Among 10 crystals of two elements, I wanted one with an effective electron mass of 0.197 mₑ, to within 0.020 mₑ. The effective electron mass was calculated with HSE06 in VASP 6.6.1 for one candidate at a time. I collected the minimum direct gap of the candidates from earlier calculations in this table:

| candidate | structure | minimum direct gap (eV) |
|---|---|---|
| Nb2O5 | C2/m | 4.5 |
| SrSe | CsCl type | 2.2 |
| GeTe | R3m | 1.0 |
| GeSe2 | P4_12_12 | 2.5 |
| In2O3 | R-3c | 2.8 |
| CdTe | wurtzite | 1.5 |
| HfSe2 | P4_2/nmc | 0.9 |
| CaO | rock salt | 5.7 |
| ZrO2 | P4_2/nmc | 5.8 |
| Ta2O5 | C2/m | 4.9 |

For crystals of two elements, earlier results point to a pattern: a larger minimum direct gap usually comes with a larger effective electron mass. That is what I went by here.

I started with ZrO2, which gives 0.792 mₑ.

Since the result is above the target, I picked GeTe, with a smaller minimum direct gap of 1.0 eV. Its result is 0.188 mₑ.

That matches the target of 0.197 mₑ within the tolerance, so this crystal is the one, found after two runs.